Search over biaxial strain in the (001) plane for a target strain normal to the plane of Zr2Ti3N5 (C2/m)

We look for the biaxial strain in the (001) plane that brings the strain normal to the plane of Zr2Ti3N5 (C2/m) to −0.5 %, to within 0.1 %, with PET-OMAD-S calculations run in UPET 0.3.1. Calculations are limited to the settings -1.5, -0.75, +0.75 and +1.5 %.

The first run, at −0.75 %, gives 0.5 %. The current result is too high. Because a crystal that is stretched in a plane usually gets thinner across it, the step goes to +1.5 %. It gives −1.0 %. From a straight line through the last two points, the target lies at about +0.75 %. At +0.75 %, the nearest available setting, the run gives −0.5 %. That meets the target −0.5 % within the tolerance. Search complete after three runs.